This record follows a search for the pressure that brings the band gap of Ba2NbInO6 (P4/mmm) to 0.35 eV, within 0.01 eV. All runs used r2SCAN in VASP. Keep in mind that runs exist for 0, 1.5, 3 and 4.5 GPa only.

We start at 0 GPa, which gives 0.43 eV. With the first run at the edge of the range and its value too high, there is just one direction left. We continue with 1.5 GPa and obtain 0.38 eV. The last two runs, joined by a straight line, point to about 2.4 GPa. The nearest available setting is 3 GPa. It gives 0.33 eV. The target of 0.35 eV lies between the results for 1.5 GPa and 3 GPa, two neighbouring settings, and neither comes close enough. The best available is 3 GPa at 0.33 eV. Interpolating linearly between them puts the target at roughly 2.4 GPa.